I sought the share of Te replaced by Se at which the ionisation energy of WMoTe4 (single layer) comes to 4.85 eV with a tolerance of 0.02 eV, running PBEsol calculations in GPAW at several settings. The available data are limited to the settings 0, 50, 75 and 100 %.

At 100 %, the starting point, the result is 5.26 eV. I began at one end of the range of settings, and the result there was too high. All remaining candidates lie on the opposite side, so the second run uses 50 %. It gives 4.96 eV.

The direction was right, the distance too small. Going on to 0 %, I find 4.85 eV. With this result inside the tolerance, no further runs are needed. The search took three runs.

All of the runs discussed so far appear in the table that follows, in the order in which I performed them.

```
share replaced (%)  ionisation energy (eV)
100                                   5.26
50                                    4.96
0                                     4.85
```